The question was which of 10 crystals that contain tin had a band gap of 2.40 eV, within 0.09 eV. We calculated the band gap one candidate at a time, with PBEsol in GPAW.

The table below gave the mean atomic mass of each candidate, known before the search started.

\begin{tabular}{lr}
\hline
candidate & mean atomic mass (u) \\
\hline
PdSnBr6 (R-3) & 88.1 \\
HfSn5N8 (F-43m) & 63.1 \\
Ge3SnO8 (Pmmm) & 38.7 \\
SiSn2C (Pmm2) & 69.4 \\
K4SnO4 (P-1) & 37.7 \\
NaSnSb (P4/nmm) & 87.8 \\
AgAu2Sn (Heusler) & 155.1 \\
SnSe2 (rutile) & 92.2 \\
Si7GeSn4 (Pm) & 62.0 \\
SnCO4 (Cc) & 32.5 \\
\hline
\end{tabular}

For crystals that contain tin, earlier results suggested that when the mean atomic mass was higher, the band gap was mostly smaller. That steered the choice.

Our first calculation was for PdSnBr6 and gave a band gap of 0.00 eV.

That was too low, so the next crystal had a lower mean atomic mass. It was SnCO4, with 32.5 u, and it gave 2.32 eV.

SnCO4 came out at 2.32 eV, which met the target of 2.40 eV. It had taken two runs.